Task: among 11 films with (001) faces, find one with an ionisation energy of 5.5 eV, within 0.1 eV. Method: PBE. Program: GPAW. One candidate per run. The structures used here come from a relaxation with PBEsol. That step came first. For each candidate, earlier calculations provide the band gap. These values are listed below.

| candidate | crystal structure | film | band gap (eV) |
|---|---|---|---|
| YScInN3(001) | – | 10 Å, Y at the surface | 0.52 |
| AlN(001) | rock salt | 4.0 Å | 3.00 |
| HfO2(001) | rutile | 11.2 Å | 3.47 |
| TiGe2O6(001) | C2 | 11.6 Å | 3.52 |
| MgO(001) | – | 8 Å, Mg at the surface | 3.74 |
| CaTiO3(001) | Pnma | 10.7 Å | 2.81 |
| SnF2(001) | P4_12_12 | 6.1 Å | 2.87 |
| Li3Cu2I5(001) | – | 15 Å, Cu at the surface | 0.43 |
| Na2Li3I5(001) | – | 15 Å, Na at the surface | 4.12 |
| CsCNO(001) | Pnma | 11.2 Å | 4.44 |
| Li4NF(001) | I4_1/a | 7.4 Å | 0.90 |

For films with (001) faces, earlier results link band gap and ionisation energy. A larger band gap mostly comes with a higher ionisation energy. The choice below follows this. The search starts with AlN(001). Result: 4.9 eV. Too low. So the next candidate has a larger band gap. This is TiGe2O6(001), at 3.52 eV. Result: 8.3 eV. This is too high. The next choice is HfO2(001), whose band gap is smaller, at 3.47 eV. It gives 5.5 eV. The result is within the tolerance. This crystal is the answer. The search took three runs.